Tuning the work function of Al3Co (Cu3Au type) by thickness of a film with (111) faces

Calculations with PBE in VASP 6.6.1 determine the thickness of a film with (111) faces at which the work function of Al3Co (Cu3Au type) comes to 4.469 eV, within 0.010 eV. The crystal structures were relaxed beforehand with LDA. Runs are available only at 4.3, 6.5, 8.6 and 10.8 Å.

Starting at 10.8 Å gives a value of 4.262 eV.

An end-of-range setting was used first. Its value was too low, and only one direction was left open. The next run, at 8.6 Å, gave 4.263 eV.

Still short of the target after a step in the right direction, the search moves on to 6.5 Å: 4.360 eV.

The change was in the right direction but too small. Going further, to 4.3 Å, gives 4.470 eV.

This lies within the tolerance of the target, so the search ends.